This section looks at the elastic constant C11 of SrTe (rock salt). We look for the pressure where it equals 109.60 GPa, within 1.00 GPa. All runs use PBEsol in Quantum ESPRESSO 7.5. Only the following settings are possible for the runs: 0, 0.5, 1 and 2 GPa.

We begin with a run at 0 GPa. It gives 87.52 GPa. The search started at one end of the range, and the result was too low. That leaves only the settings on one side. I chose 1 GPa for the next run. The result was 98.46 GPa. A linear estimate from the last two runs gives about 2.02 GPa. The closest setting we have is 2 GPa. The run there gives 109.32 GPa. This is within the tolerance, and the search is finished.